# A crystal with a chosen mean nearest-neighbour distance from among crystals of space group Pm that contain germanium

We search 11 crystals of space group Pm that contain germanium for one with a mean nearest-neighbour distance of 2.94 Å (to within 0.02 Å), calculating candidates one by one with PBEsol in VASP. The table below gives the known mean atomic mass of every candidate.

| candidate | mean atomic mass (u) |
|---|---|
| Pd2PtIrSi2Ge2 | 100.2 |
| Cs5RbAu2Ge8 | 107.8 |
| Pd3PtSiGe3 | 95.0 |
| Ti2NiPtSi2Ge2 | 68.9 |
| Si4Ge11Sn | 64.4 |
| Co2Ir2Si3Ge | 82.4 |
| ZrNiPd2Ge4 | 81.7 |
| Zn3Al2Ge3N8 | 36.3 |
| Ni2Pd2Si3Ge | 60.9 |
| Ni4Pt4Si5Ge3 | 85.8 |
| Mg2Ge3Sn3O8 | 46.9 |

We are guided by a trend from earlier results for crystals of space group Pm that contain germanium: a higher mean atomic mass mostly comes with a larger mean nearest-neighbour distance.

The first result, for Ni2Pd2Si3Ge, is 2.35 Å. Since the value falls short, we try Cs5RbAu2Ge8, whose mean atomic mass is higher at 107.8 u. It gives 2.93 Å. With this result the crystal meets the target of 2.94 Å, and we stop after two runs.